Target Debye temperature: a search over crystals of space group I4/mmm

Calculations with PBEsol in the unnamed code are run on 11 crystals of space group I4/mmm, one after the other, until one has a Debye temperature of 305.01 K within 20.00 K.

The following table gives the mean nearest-neighbour distance of every candidate. The values come from earlier calculations.

| candidate | mean nearest-neighbour distance (Å) |
|---|---|
| K2Na3Cl5 | 2.8121 |
| NbAl5Pt2 | 2.5947 |
| K2Na3Br5 | 2.9727 |
| YSc2InP4 | 2.7001 |
| NiAuSn | 2.6637 |
| InCuPd2 | 2.7212 |
| CrN | 2.0288 |
| K2Na3I5 | 3.2071 |
| YIn4N5 | 2.2900 |
| Sr2AlO4 | 2.0755 |
| Zr4CN3 | 2.2803 |

Among crystals of space group I4/mmm, earlier results link a larger mean nearest-neighbour distance to a lower Debye temperature in most cases. We use this to choose.

The search begins with K2Na3Br5. The calculated Debye temperature is 190.99 K.

This is too low. A crystal with a smaller mean nearest-neighbour distance is next: K2Na3Cl5, with 2.8121 Å. It gives 267.78 K.

Linear estimate: a mean nearest-neighbour distance of about 2.7342 Å. Nearest candidate left: InCuPd2, with 2.7212 Å. Result: 300.97 K.

This meets the target of 305.01 K. The search ends here.